This section determines the pressure at which La2TeS2 (I4/mmm) attains a lattice parameter c of 13.6471 Å, with a tolerance of 0.0300 Å. All runs use PBEsol in VASP. Calculations can be run only at the settings 0, 2, 4 and 6 GPa.

Starting at 2 GPa, we obtain 13.8434 Å. The value so far is too high. It is known that pressure usually shortens the lattice parameters. The next setting is therefore 6 GPa, on the side this points to. It gives 13.4398 Å. By a linear estimate, the target lies at about 3.9 GPa. The closest setting we can use is 4 GPa, which gives 13.6288 Å. The tolerance is satisfied. The search therefore ends.